**Tuning the strain normal to the plane of Hf3Se2S4 (Cm) by adjusting the biaxial strain in the (010) plane**

We set out to find which biaxial strain in the (010) plane gives Hf3Se2S4 (Cm) a strain normal to the plane of -0.118 %, within 0.020 %, by calculating with PBE+D3(BJ) in VASP. The choice is limited, as the calculations can be carried out only at -1, -0.5, +0.5 and +1 %.

Starting at -1 %, we obtain 0.264 %. Because a crystal that is stretched in a plane usually gets thinner across it, a value that is too high points towards -0.5 %. Running that setting yields 0.128 %.

On a straight line through the last two points, the target falls at about +0.40 %. The closest setting we can use is +0.5 %, and it yields -0.119 %. Close enough to the target of -0.118 %, that result ends the search.